Searching crystals of three elements for a target Debye temperature

Which of 12 crystals of three elements has a Debye temperature of 818.29 K, within 20.00 K? We calculate the Debye temperature one candidate at a time with PET-OMat-S in UPET.

The table below lists the mean nearest-neighbour distance for every candidate, taken from earlier calculations.

```
candidate  structure  mean nearest-neighbour distance (Å)
HfTi2Te3       P-62c                                2.829
MnFe2Co         Imm2                                2.450
Ti3NbN4         R-3m                                2.135
ZnHg2Te3        Imm2                                2.749
Co3IrW2         R-3m                                2.509
Zr2PC          P-3m1                                2.442
NbSi5C6         P3m1                                1.918
HfTi2N3       I4/mmm                                2.112
NiIrGe        Pmn2_1                                2.460
Zr4Hf3N7        C2/m                                2.263
TiCuMo        P4/nmm                                2.636
Al4PN3            Pm                                1.957
```

For crystals of three elements, earlier results suggest a simple guide: a larger mean nearest-neighbour distance usually comes with a lower Debye temperature. Our first calculation is for Co3IrW2, and it gives a Debye temperature of 391.49 K. With the result below the target, the next choice is NbSi5C6, which has a smaller mean nearest-neighbour distance of 1.918 Å. Its result is 815.77 K. This crystal is the one we were looking for, and the search stops here.